**Setting the biaxial strain in the (001) plane to hit a target mean nearest-neighbour distance for FeCoNi2 (Pmmm)**

I looked for the biaxial strain in the (001) plane at which FeCoNi2 (Pmmm) has a mean nearest-neighbour distance of 2.391 Å, within 0.003 Å. The runs used PBEsol in VASP. Keep in mind that the settings are limited to -3, -2, -1 and 0 %.

First I tried 0 %. The result was 2.423 Å.

The value so far is too high. We know that stretching a crystal usually moves its atoms apart. So I tried −2 % next. It gives 2.392 Å. This lies within the tolerance of the target. The search took two runs.